**Target mean nearest-neighbour distance: candidates from crystals that contain tungsten**

This search goes through 10 crystals that contain tungsten one at a time, calculating the mean nearest-neighbour distance with PBEsol in VASP 6.6.1, until one reaches 2.7097 Å within 0.0300 Å. Known values of mean atomic mass for all candidates:

```
candidate,structure,mean atomic mass (u)
TaWO4,Pmn2_1,71
TaCr2WP4,Amm2,74
TiTa2W2C5,C2/m,84
W3Mo,P4_2/mmc,162
TiTaWSi6,P2,65
WSi2O6,C222,37
ZrTiWSi6,P2,55
Hf9W4S,P6_3/mmc,170
W3SiO8,Immm,59
W2TeO9,P-3m1,53
```

The choice is steered by earlier results for crystals that contain tungsten, in which mean atomic mass and mean nearest-neighbour distance mostly rise together, a higher mean atomic mass going with a larger mean nearest-neighbour distance.

A first run on ZrTiWSi6 returns a mean nearest-neighbour distance of 2.5509 Å. Below target, hence a candidate with a higher mean atomic mass: TaCr2WP4, with 74 u, giving 2.3613 Å. The result for TaCr2WP4 moved away from the target, against the rule of thumb, so mean atomic mass is not all that counts. The search goes on. As the result is below the target, the next candidate should have a higher mean atomic mass. TiTa2W2C5, at 84 u, comes out at 2.1446 Å. The rule of thumb fails for TiTa2W2C5, whose result is further off than before. So more than mean atomic mass is at work here. Carrying on. Since that is too low, W3Mo is run next for its higher mean atomic mass (162 u). It gives 2.5843 Å. The value falls short, so we pick Hf9W4S, with a higher mean atomic mass of 170 u. Result: 2.7018 Å. This is the crystal we were looking for, so the search stops here.